Finding the biaxial strain in the (10-10) plane that gives LaYO3 (P3m1) the mean nearest-neighbour distance we want

Our task is to find the biaxial strain in the (10-10) plane at which LaYO3 (P3m1) has a mean nearest-neighbour distance of 2.329 Å, within 0.002 Å. We shall do this by running PBE calculations in VASP. Each calculation has to use one of the settings listed here: 0, +1.5, +3 and +4.5 %.

A first run at 0 % returns 2.333 Å. Our first run sat at one end of the range of settings, and the value it gave was too high. The only way forward is towards the other end, so we try +3 % next and obtain 2.311 Å. The target lies between the results at 0 % and +3 %, so we try +1.5 %, which lies between them. It gives 2.328 Å. This is within the tolerance, so the search ends here.